## A search over strain along [010] under uniaxial stress for a chosen minimum direct gap of Bi4BrNO4 (C2/m)

To find the strain along [010] under uniaxial stress at which Bi4BrNO4 (C2/m) had a minimum direct gap of 0.62 eV, within 0.01 eV, a series of PBEsol calculations was run in VASP. Only the settings -4.5, -3, -1.5 and 0 % were available for the runs.

Starting at 0 %, the first result was 0.49 eV. At the outermost setting the value was too low. This left the settings on one side only, and of these −1.5 % was taken next. It gave 0.56 eV. A linear estimate from the last two runs put the target at about −2.8 %, so the next run was made at the nearest available setting, −3 %. It gave 0.62 eV. That value was close enough to 0.62 eV, and no further runs were made. In total the search took three runs.